A search among crystals of space group P3m1 that contain tin for a chosen maximum zone-centre phonon frequency without LO shift

We looked for a crystal with a maximum zone-centre phonon frequency without LO shift of 473 cm⁻¹, within 30 cm⁻¹, among 10 crystals of space group P3m1 that contain tin. Each candidate was calculated in turn with r2SCAN in the unnamed code.

The table below lists the mean atomic mass of the candidates, which was known before the search began.

| candidate | mean atomic mass (u) |
|---|---|
| Si2Ge3Sn | 65.5 |
| SrCdSnH2 | 64.2 |
| Ge11Sn | 76.5 |
| SnC | 65.4 |
| Ge9Sn4C3 | 72.8 |
| AgPdSnSb | 113.7 |
| Si3Ge9Sn4 | 75.8 |
| Si4SnC5 | 29.1 |
| InCuAuSn | 123.5 |
| Cu2AuSn | 110.7 |

Among crystals of space group P3m1 that contain tin, a higher mean atomic mass had mostly gone with a lower maximum zone-centre phonon frequency without LO shift in earlier results. The choice of candidates followed this trend. Starting with Si3Ge9Sn4, the calculation gave 385 cm⁻¹. The value lay below the target. The next candidate therefore had a lower mean atomic mass: SnC, with 65.4 u, which gave 660 cm⁻¹. By a linear estimate through the last two results, the target lay at a mean atomic mass of about 72.5 u. Of those not yet calculated, Ge9Sn4C3, at 72.8 u, came closest. It gave 626 cm⁻¹. At this stage the search was ended, having found no crystal that met the requirement. The guiding rule, applied to the results so far, called for a mean atomic mass between 72.8 u and 75.8 u. The untried candidates were examined and none lay within those bounds. Si3Ge9Sn4 had given the nearest result, with 385 cm⁻¹.